Finding a crystal with a given ionisation energy among sheets that contain antimony

We searched 10 sheets that contain antimony for one with an ionisation energy of 5.379 eV, within 0.020 eV, computing the ionisation energy of each candidate in turn with PBE in the unnamed code.

Earlier calculations provide the mean nearest-neighbour distance for the candidates, as summarised in the table.

| candidate | mean nearest-neighbour distance (Å) |
|---|---|
| Bi2Sb2Te2SeS3 | 2.801 |
| BiSbTe3 | 3.081 |
| BiSb3Te4Se2 | 3.000 |
| Bi2Sb2Te3Se3 | 2.923 |
| MgSbSe3 | 2.579 |
| BiSbTe2Se | 2.994 |
| ScSbTe2Se | 2.782 |
| SbAsTe2Se | 2.848 |
| Bi2Sb2Te3S3 | 2.828 |
| Sb2S3 | 2.518 |

The choice is guided by earlier results for sheets that contain antimony, in which a larger mean nearest-neighbour distance mostly came with a lower ionisation energy.

The search began with Sb2S3, with a result of 5.508 eV. The result exceeds the target, so the next choice was MgSbSe3, with its larger mean nearest-neighbour distance of 2.579 Å. It gives 6.007 eV. With MgSbSe3 the value moved the wrong way, so the mean nearest-neighbour distance is not the only factor at work, and we carried on with the remaining candidates. Since the result is too high, we chose Bi2Sb2Te3Se3, whose mean nearest-neighbour distance is larger at 2.923 Å, and obtained 5.372 eV. The result falls within the tolerance, so this is the crystal the search was looking for.